# Finding the pressure that gives a target volume per atom for MoP (WC type)

The aim is the pressure at which MoP (WC type) has a volume per atom of 14.11 Å³ (tolerance 0.04 Å³). Runs were done with PBEsol in the unnamed plane-wave code. Only 0, 4, 8 and 16 GPa can be run, and nothing in between.

A first run at 16 GPa yields 13.30 Å³. The value so far is too low. Since pressure lowers the volume per atom, the next setting to try is 8 GPa, which gives 13.68 Å³.

A straight-line estimate through the last two runs gives about -1.1 GPa. Running the nearest setting, 0 GPa, yields 14.13 Å³. That is within the tolerance of the target, so the search stops here after three runs.